# Finding the biaxial strain in the (0001) plane that gives ScSe (P-3m1) a target in-plane stress

The question is which biaxial strain in the (0001) plane brings the in-plane stress of ScSe (P-3m1) to 2.12 GPa within 0.20 GPa. I calculate this with PBE+D3(BJ) in VASP. Runs were possible only at -2, -1, +1 and +2 %, so the answer is limited to these settings.

I start at +1 %, which gives 1.16 GPa.

Because more stretching needs more tensile stress and the current value is too low, the next setting to try is +2 %. It gives 2.24 GPa.

This result is within the tolerance, which ends the search after two runs.